# Finding the biaxial strain in the (11-20) plane at which HgTe (wurtzite) reaches a target mean nearest-neighbour distance

Using UPET with PET-MAD-S 1.6+D3(BJ), the search determines the biaxial strain in the (11-20) plane at which the mean nearest-neighbour distance of HgTe (wurtzite) equals 2.817 Å, within a tolerance of 0.002 Å. The available settings are -1.5, -0.75, 0, +0.75 and +1.5 %, and runs at any other setting are not possible.

The first run, at 0 %, gives 2.825 Å.
The latest result is too high. The next setting is taken from the side indicated by the fact that stretching a crystal usually moves its atoms apart, so the search proceeds to -1.5 %, where the value is 2.810 Å.
Drawing a straight line through the two most recent results puts the target near -0.80 %, so the next run uses the closest available setting, -0.75 %, and obtains 2.818 Å.
Since the result falls inside the tolerance, the search is complete after three runs.